The band gap of InS (single layer) is to reach 1.69 eV within 0.02 eV. The strain along a shortest lattice vector under uniaxial stress needed is found by calculations with LDA in FLEUR. Before these calculations, all structures were relaxed with PBEsol. Only the settings 0, +1.5, +3 and +4.5 % are available for runs.

The first run, at +3 %, gives 1.58 eV. Too low, direction unknown from one run. Second run at +4.5 % gives 1.47 eV. By a straight line through the last two runs, the target lies at about +1.5 %. Run at +1.5 %, the nearest available: 1.68 eV. The search is complete after three runs, as this result lies within tolerance.